At which pressure does the lattice parameter c of VCoB2 (I-4m2) reach 14.971 Å, within 0.005 Å? I ran PBEsol calculations in the unnamed plane-wave code to find out. Calculations were possible at 0, 2.5, 5 and 7.5 GPa, and at no other settings.

The first calculation, at 0 GPa, gives 15.074 Å. Pressure usually shortens the lattice parameters. Given that the value is too high, 5 GPa is the sensible next setting, and it gives 15.003 Å. Drawing a straight line through the last two results puts the target near 7.3 GPa. I ran the nearest setting, 7.5 GPa, and got 14.969 Å. This one is inside the tolerance, and the search ends with three runs.